We seek, among 10 films that contain germanium, a crystal whose band gap equals 1.542 eV to within 0.070 eV, calculating the band gap of each candidate in turn with Quantum ESPRESSO using PBE. The table below lists the mean nearest-neighbour distance of each candidate, taken from earlier calculations.

| candidate | crystal structure | film | mean nearest-neighbour distance (Å) |
|---|---|---|---|
| Mo3Si4Ge2(001) | C2/m | 12.4 Å | 2.5814 |
| SiGePb4(101) | P4/mmm | 16.6 Å | 3.0434 |
| W2Si2GeC(010) | – | 8 Å, C at the surface | 2.3049 |
| Si2GeN4(010) | P2_1/m | 6.0 Å | 1.6984 |
| ZnGeN2(010) | Pna2_1 | 13.0 Å | 1.8910 |
| HfGeN2O(010) | Cc | 12.5 Å | 1.8297 |
| MoGe(10-10) | P6/mmm | 6.2 Å | 2.5850 |
| GeO2(0001) | P3_121 | 5.8 Å | 1.7119 |
| ZrGe(10-10) | NiAs type | 13.2 Å | 2.7440 |
| GePb2C(11-20) | R3m | 4.1 Å | 2.3647 |

Earlier results for films that contain germanium point to a common trend: where the mean nearest-neighbour distance is larger, the band gap is mostly smaller. This relation guided the choice of candidates.

The search starts with MoGe(10-10), for which the calculation gives 0.000 eV. Because the last value is too low, GeO2(0001) is chosen next for its smaller mean nearest-neighbour distance of 1.7119 Å, yielding 2.043 eV. On a linear estimate from the two latest results, the target corresponds to a mean nearest-neighbour distance of roughly 1.9260 Å, so ZnGeN2(010) (1.8910 Å), the closest of those left, is calculated next and yields 1.533 eV. The crystal thus satisfies the requirement, and the search concluded after three runs.